The task is to find out at which biaxial strain in the (001) plane the strain normal to the plane of BaSrZr2O6 (Cmcm) equals 1.141 %, within 0.100 %, using calculations with PBE in Quantum ESPRESSO. For this question, the runs are limited to -1.6, -0.8, +0.8 and +1.6 %. Other settings cannot be computed here.

At −0.8 %, the first calculation gives 0.571 %. Our result is too low, so we need to move the setting. We know that a crystal that is stretched in a plane usually gets thinner across it. That points us to −1.6 %, which gives 1.207 %. We have hit the target of 1.141 % closely enough, so no more runs are needed. In total the search took two runs. An interpolation between the runs puts the exact value of 1.141 % at about −1.517 %.